# Searching crystals that contain germanium for a given formation energy

Among 11 crystals that contain germanium, we look for one with a formation energy of −1.601 eV/atom, within 0.070 eV/atom, calculating each candidate separately with PBEsol in Quantum ESPRESSO 7.5. Each candidate is listed here with its mean atomic mass, which needs no new calculation.

| candidate | mean atomic mass (u) |
|---|---|
| LiTlGe (P6_3mc) | 94.6 |
| NiPtSiGe (P2_1/m) | 88.6 |
| Os4GeSn3 (R3) | 148.7 |
| Zr2Ni2Si3Ge (Pm) | 57.1 |
| ZrSi4GeSn2O16 (Fmmm) | 32.1 |
| Si3Ge5SnPb (P1) | 77.3 |
| Ca12Si3GeO4 (Pmm2) | 35.1 |
| CaGeBN (P4/nmm) | 34.4 |
| Si3Ge3PbC (Pmm2) | 65.2 |
| MnAgPtGe (F-43m) | 107.6 |
| NiPd3Si2Ge2 (Pm) | 72.4 |

For crystals that contain germanium, earlier results suggest that the mean atomic mass and the formation energy tend to rise together. Candidates with a higher mean atomic mass are therefore expected to have a higher formation energy. The first candidate is Si3Ge3PbC, and its formation energy comes out as 0.290 eV/atom. This is too high, so a crystal with a lower mean atomic mass is tried next: ZrSi4GeSn2O16, whose mean atomic mass is 32.1 u. It gives −2.262 eV/atom. A linear estimate based on the last two results points to a mean atomic mass of about 40.7 u, and Ca12Si3GeO4, the nearest remaining candidate at 35.1 u, yields −1.569 eV/atom. That matches the target of −1.601 eV/atom, so this is the crystal that was sought.